Here the task is to find which pressure gives CaSi (Cmcm) a volume per atom of 21.16 Å³, within 0.10 Å³, and PBEsol calculations in VASP 6.6.1 do the work. Now, runs can be done at 0, 2, 4, 6 and 8 GPa, but not at any other setting.

First we try 0 GPa. That gives 23.07 Å³. The value so far is too high, and since pressure lowers the volume per atom, the next setting to try is 2 GPa, which gives 22.32 Å³. The linear estimate from the last two runs is about 5.1 GPa. We take 6 GPa, as close as we can get, which gives 21.12 Å³. So we have hit the target of 21.16 Å³ within the tolerance, and it took three runs in total.

If you want the whole sequence at a glance, every run so far is in the table below, in the order it was made.

| pressure (GPa) | volume per atom (Å³) |
|---|---|
| 0 | 23.07 |
| 2 | 22.32 |
| 6 | 21.12 |